Finding the biaxial strain in the (010) plane that gives Ga3In2AsP4 (Imm2) the wanted strain normal to the plane

To find the biaxial strain in the (010) plane that brings the strain normal to the plane of Ga3In2AsP4 (Imm2) to -0.703 %, within a tolerance of 0.090 %, a sequence of PET-OMat-S+D3(BJ) calculations was run with UPET 0.3.1. Calculations are available only at -1.6, -0.8, +0.8 and +1.6 %, so the answer has to be drawn from these settings.

The first run, at +0.8 %, gives -0.485 %. The result so far was too high, and since a crystal that is stretched in a plane usually gets thinner across it, the next run used +1.6 %, which gave -0.934 %. The search ended without a suitable setting. The target of -0.703 % lies between the results for +0.8 % and +1.6 %, which are neighbours among the available settings, but neither falls within the tolerance. The closer of the two is +0.8 %, with -0.485 %, and a straight line between the two results reaches the target at about +1.19 %.